**Tuning the density of Si6GeC (Pm) by biaxial strain in the (010) plane**

We want the biaxial strain in the (010) plane that brings the density of Si6GeC (Pm) to 2.979 g/cm³, give or take 0.006 g/cm³. Calculations with PBEsol, run in GPAW 26.7.0, are used to find it. Worth bearing in mind that runs are limited to 0, +1, +2 and +3 %.

At +3 % the calculation returns 2.867 g/cm³. Current result too low. Physically, stretching a crystal usually lowers its density. That points towards +2 %, which returns 2.904 g/cm³.

On a straight line through the last two results, the target would lie at about 0.0 %. The nearest setting to hand is 0 %. It gives 2.981 g/cm³. That is within the tolerance of the target, so the search stops here after three runs.

Full list of runs, earliest at the top:

| strain (%) | density (g/cm³) |
|---|---|
| 3 | 2.867 |
| 2 | 2.904 |
| 0 | 2.981 |